This entry records a search for the share of Co replaced by Ir at which MnCoGe2 (P6/mmm) has a Young's modulus of 188.0 GPa, to within 2.0 GPa. All runs use MACE-MPA-0 in MACE 0.3.16. No settings other than 0, 33.3, 66.7 and 100 % could be computed in this series.

Starting at 100 %, the calculation yielded 175.3 GPa.

Because the first run was made at the extreme setting and its result was too low, the search can proceed in one direction only. The run at 66.7 % followed and gave 184.2 GPa.

The result moved towards the target without reaching it. A run further on, at 33.3 %, gave 192.9 GPa.

No available setting gives a result within the tolerance. The two settings on either side of the target of 188.0 GPa are 33.3 % and 66.7 %, and the closer of them is 66.7 %, which gave 184.2 GPa. Linear interpolation between their results indicates a setting of about 52 %.